The question was which of 11 crystals that contain aluminium reaches a band gap of 0.91 eV within 0.10 eV, and we answered it by calculating one candidate at a time with r2SCAN in VASP 6.6.1.

The table below lists the formation energy of each candidate, as known from earlier calculations.

```
candidate	formation energy (eV/atom)
Al3GaSb3As (Pm)	-0.299
AlCuAg (I4mm)	-0.094
ScAlGa2O6 (P-6m2)	-2.653
GaAl3N4 (P3m1)	-1.433
AlHgNO (Pmma)	-1.222
Al4As2PN (I-4)	-0.775
Al2GaInTe3Se (Immm)	-0.287
AlIn3N4 (P3m1)	-0.420
YAl2InN4 (Pmmm)	-0.837
Sc3AlN4 (P2/m)	-1.932
Al3Ga3AsP5 (Cm)	-0.616
```

Since crystals that contain aluminium with a higher formation energy have mostly shown a smaller band gap in earlier results, the candidates are chosen with this in mind.

1. The first candidate is Al2GaInTe3Se, whose band gap comes out as 0.00 eV.
2. Since the result is too low, we chose YAl2InN4, whose formation energy is lower at -0.837 eV/atom, and obtained 1.47 eV.
3. A linear estimate from the last two results points to a formation energy of about -0.627 eV/atom. Among those left, Al3Ga3AsP5 (-0.616 eV/atom) is closest, with a result of 1.84 eV.
4. The outcome for Al3Ga3AsP5 runs against the rule of thumb, showing that the formation energy does not account for everything. The search continued. Since the result is too high, we chose Al3GaSb3As, whose formation energy is higher at -0.299 eV/atom, and obtained 0.87 eV.

The result falls within the tolerance, so this is the crystal the search was looking for.